Goal: find the pressure at which the maximum zone-centre phonon frequency without LO shift of CuAgCl2 (P3m1) reaches 242.84 cm⁻¹, within 4.00 cm⁻¹. Calculations with PBE in GPAW answer this. We can run at 0, 2, 4 and 6 GPa, nothing in between.

Run one is at 2 GPa and gives 268.30 cm⁻¹.
That is too high, and one run does not show which way to go, so a second run is made at 4 GPa. It gives 296.61 cm⁻¹.
Following a straight line through the last two runs, about 0.2 GPa should hit the target. At 0 GPa, the nearest setting available, the result is 241.99 cm⁻¹.
Target reached within the tolerance after three runs, so no further runs are needed.